Finding the share of Cs replaced by K that gives Cs3ScV2O8 (P-3m1) a chosen volume per atom

Using VASP with PBE, we search for the share of Cs replaced by K giving Cs3ScV2O8 (P-3m1) a volume per atom of 18.7 Å³, within 0.1 Å³. We can run at 0, 33.3, 66.7 and 100 % only.

A first run at 66.7 % returns 16.7 Å³. Since the result falls short and a single run cannot show the direction, we probe 0 %. The result is 18.7 Å³. This lies within the tolerance of the target, so the search ends after two runs.